## Picking a crystal by its bulk modulus from crystals that contain manganese

Among 12 crystals that contain manganese, which reaches a bulk modulus of 171 GPa to within 10 GPa? Quantum ESPRESSO calculations with PBEsol, one candidate at a time, will tell. The candidates and their volumes per atom, as obtained in earlier calculations:

```
candidate     structure  volume per atom (Å³)
MnF2             rutile                 12.85
MnCo2Si         Heusler                 10.75
MnPtAs     half-Heusler                 17.33
Mn3Fe        Cu3Au type                 10.21
Cs2MnF6           Fm-3m                 19.46
MnB2             P6/mmm                  7.33
MnFe3              Pmm2                  9.91
Mn2SeO            P-4m2                 15.70
MnZnCl2F2          Cmmm                 15.88
MnNi3        Cu3Au type                 10.76
Mn3Ge        Cu3Au type                 11.59
Rb2MnF6           Fm-3m                 16.91
```

The volume per atom serves as a guide here, since earlier results for crystals that contain manganese show that a larger volume per atom mostly comes with a lower bulk modulus.

The calculation for Cs2MnF6, the first candidate, yields 18 GPa. Too low, so next comes a crystal with a smaller volume per atom: Mn2SeO, at 15.70 Å³. It gives 79 GPa. Linear estimate: volume per atom ≈ 10.03 Å³. Closest remaining candidate: MnFe3, at 9.91 Å³. Result: 324 GPa. The linear estimate is a volume per atom of about 13.53 Å³. Of the remaining candidates, MnF2 comes closest with 12.85 Å³, and it gives 94 GPa. From the last two results, a linear estimate puts the target near a volume per atom of 11.87 Å³. The next candidate is therefore Mn3Ge, with 11.59 Å³. It gives 217 GPa. No crystal was found. Judging by the results and the search rule, the volume per atom should lie between 11.59 Å³ and 12.85 Å³, yet every remaining candidate falls outside this interval. Closest was Mn3Ge, with 217 GPa.